Calculations with PBE, run in Quantum ESPRESSO, are used to locate the biaxial strain in the (0001) plane at which the mean nearest-neighbour distance of ZnBeS2 (P3m1) comes to 2.186 Å, with a tolerance of 0.002 Å. Calculations are available at -3, -1.5, 0, +1.5 and +3 % and at no other settings.

Starting at 0 % gives a value of 2.175 Å. It is known that stretching a crystal usually moves its atoms apart. Given a value that is too low, the search turns to +3 %, where the result is 2.197 Å.

A linear estimate from the last two results puts the target near +1.5 %. The closest setting that can be used is +1.5 %, where the result is 2.186 Å. Here the result agrees with the target of 2.186 Å to within the tolerance, and the search closes after three runs.